Using GPAW 26.7.0 at the LDA level, I search 10 crystals of space group Pmm2 for an effective hole mass of 0.076 mₑ, with a tolerance of 0.010 mₑ, calculating one candidate at a time. For each candidate, earlier calculations provide the minimum direct gap, which I list below.

```
candidate	minimum direct gap (eV)
Zr2SnPbO6	1.652
NbAlPb2O6	1.231
Zn2Cd2SeS3	1.008
Al4SbAsP2	0.648
In4AsP3	0.330
B4SbAsP2	0.827
Be2Cd2SeS3	1.371
Ta2O5	2.593
Mg2Cd2SeS3	1.560
TiSnPb2O6	2.374
```

Among crystals of space group Pmm2, a larger minimum direct gap has mostly gone with a larger effective hole mass in earlier results, and I rely on this to choose among the candidates.

A first calculation for Mg2Cd2SeS3 yields 0.448 mₑ. Since the value is too high, the next candidate should have a smaller minimum direct gap. I take Zn2Cd2SeS3 (1.008 eV), which yields 0.279 mₑ. Following a straight line through the last two results, the target should lie near a minimum direct gap of 0.345 eV. The closest remaining candidate, In4AsP3 at 0.330 eV, gives 0.071 mₑ. This crystal is the one sought, as its value is close enough to 0.076 mₑ to meet the tolerance.